Out of 9 crystals of three elements, one with a maximum zone-centre phonon frequency without LO shift of 558.13 cm⁻¹ is wanted, within 20.00 cm⁻¹. The maximum zone-centre phonon frequency without LO shift of each candidate is calculated separately, with SevenNet-0 in SevenNet.

From earlier calculations, the volume per atom is already known for each candidate. The values are as follows.

```
candidate,structure,volume per atom (Å³)
Ta2Ru9W,P4/mmm,14.869
YTaO4,P-4m2,11.605
PdPtSe2,P-3m1,19.128
Co2RhIr,R-3m,12.603
HfPtS4,P-4m2,19.204
InBP2,P-4m2,17.648
Zn3CdO4,Imm2,12.972
TaNbC2,C2/m,11.346
Sn6SeS5,P2/m,25.549
```

Since earlier results for crystals of three elements mostly pair a larger volume per atom with a lower maximum zone-centre phonon frequency without LO shift, the volume per atom of each candidate serves as a guide to its maximum zone-centre phonon frequency without LO shift. Starting with HfPtS4, the calculated maximum zone-centre phonon frequency without LO shift is 333.05 cm⁻¹. That is too low. A candidate with a smaller volume per atom is needed, so Ta2Ru9W (14.869 Å³) comes next and gives 208.00 cm⁻¹. For Ta2Ru9W, the value moved away from the target rather than toward it. The volume per atom is therefore not all that counts, and the search goes on. Since the value is too low, the next choice is TaNbC2, with a smaller volume per atom of 11.346 Å³. The result is 555.54 cm⁻¹. This crystal meets the requirement, and the search ends here.